We search 12 crystals of space group P3m1 that contain nitrogen for one with a band gap of 1.06 eV to within 0.10 eV. Candidates are calculated one after another using r2SCAN in GPAW. The crystal structures had been relaxed with PBEsol before these calculations.

As a guide, the known values of the mean atomic mass are listed below for each candidate.

```
candidate,mean atomic mass (u)
YScGaN3,41
TaNb3CN3,64
Al3P2N,26
Y2GaBN4,39
InBN2,38
NbWCN,76
AlGa5N6,38
ScGa2N3,38
ScIn2N3,53
YAl5N6,26
ScAl2N3,23
B2SbN,39
```

Earlier results for crystals of space group P3m1 that contain nitrogen show that those with a higher mean atomic mass mostly have a smaller band gap. This tendency guides the choice among the candidates. A first calculation for TaNb3CN3 yields 0.00 eV. The result lies below the target. Moving to a lower mean atomic mass, we calculate ScIn2N3 (mean atomic mass 53 u) and find 1.02 eV. This crystal matches the target of 1.06 eV within the tolerance and is the one that was looked for.